Screening crystals that contain sulfur by electronic permittivity

To find an electronic permittivity of 9.4, within 0.2, among 8 crystals that contain sulfur, we evaluate the candidates one at a time with r2SCAN in the unnamed code. Before these calculations, the crystal structures had been relaxed with PBEsol.

For each candidate, earlier calculations already provide the band gap. The following table summarises these values.

<table>
<tr><th>candidate</th><th>structure</th><th>band gap (eV)</th></tr>
<tr><td>Zn2SeS</td><td>P3m1</td><td>2.1</td></tr>
<tr><td>Li2CdGeS4</td><td>Pmn2_1</td><td>2.9</td></tr>
<tr><td>VCu3S4</td><td>P-43m</td><td>1.2</td></tr>
<tr><td>GaInS3</td><td>R-3</td><td>1.1</td></tr>
<tr><td>Li2CdSnS4</td><td>Pmn2_1</td><td>2.5</td></tr>
<tr><td>AlGa2InS6</td><td>R3</td><td>1.7</td></tr>
<tr><td>TaCu3S4</td><td>P-43m</td><td>2.1</td></tr>
<tr><td>Bi4SeS5</td><td>P2_1/m</td><td>1.3</td></tr>
</table>

Among crystals that contain sulfur, a larger band gap mostly goes with a lower electronic permittivity, as earlier results show. The search uses this to pick candidates.

The first candidate is Li2CdGeS4, and its electronic permittivity is 4.6.

To raise the result, the next candidate is AlGa2InS6, whose band gap of 1.7 eV is smaller. It gives 8.1.

A linear estimate calls for a band gap of about 1.3 eV. The nearest candidate still untried is Bi4SeS5, at 1.3 eV, and its result is 13.5.

After three runs, the search ends without a match. The results so far and the guiding rule place the wanted crystal at a band gap between 1.3 eV and 1.7 eV, yet none of the untried candidates falls in that range. The closest result belongs to AlGa2InS6, at 8.1.